I went looking among 11 mercury-doped crystals for one with a substitution energy of 4.2 eV (tolerance 0.2 eV), running UPET 0.3.1 with PET-OMat-S on one candidate after another. I already had the distance to the site's neighbours of every candidate from previous calculations, listed below.

| candidate | crystal structure | defect | mean distance to neighbours (Å) |
|---|---|---|---|
| ScAlCl6 | R-3 | Hg-doped, cell of 32 atoms | 2.64 |
| TaAlCo2 | Heusler | Hg-doped, cell of 32 atoms | 2.67 |
| In7Au4Sn | P-43m | Hg-doped, cell of 24 atoms | 2.95 |
| VGaC2 | Cm | Hg-doped, cell of 40 atoms | 2.30 |
| AlInAsP | Pmm2 | Hg-doped, cell of 32 atoms | 2.62 |
| NaLiNb2O6 | R3 | Hg-doped, cell of 40 atoms | 2.51 |
| Al3InSb3As | R3m | Hg-doped, cell of 32 atoms | 2.78 |
| GaCuSeS | I2_12_12_1 | Hg-doped, cell of 32 atoms | 2.60 |
| ZrHfAl4C5 | R3m | Hg-doped, cell of 33 atoms | 2.28 |
| AlAgTe2 | I-42d | Hg-doped, cell of 32 atoms | 2.84 |
| InCuSe2 | I-42d | Hg-doped, cell of 32 atoms | 2.69 |

I chose with one rule in mind: for mercury-doped crystals, earlier results show the distance to the site's neighbours and the substitution energy mostly move in opposite directions, so a larger distance to the site's neighbours points to a lower substitution energy.

1. I started with Hg-doped AlAgTe2, whose substitution energy came out at 1.1 eV.
2. That was too low. I tried Hg-doped NaLiNb2O6 next, with a distance to the site's neighbours of 2.51 Å, which is smaller, and found 4.1 eV.

That makes this the crystal I was after, matching 4.2 eV closely enough.